Tuning the volume per atom of FeCo9 (P-6m2) by pressure

The question for this entry: at which pressure does the volume per atom of FeCo9 (P-6m2) reach 10.88 Å³, within 0.02 Å³? We answer it with EAM calculations in LAMMPS. Only 0, 1.5, 3, 4.5 and 6 GPa are available as settings for a run.

Starting point: 3 GPa, which gives 10.98 Å³.

Our last value was too high, and since pressure lowers the volume per atom, we know where to look next. The run at 6 GPa gives 10.81 Å³.

From the last two runs, a straight line predicts the target at roughly 4.8 GPa. The nearest setting on offer is 4.5 GPa. It yields 10.89 Å³.

That meets the target of 10.88 Å³ within the tolerance, so no further runs are needed.

To keep the record complete, every run described above appears in the table below, earliest first.

| pressure (GPa) | volume per atom (Å³) |
|---|---|
| 3 | 10.98 |
| 6 | 10.81 |
| 4.5 | 10.89 |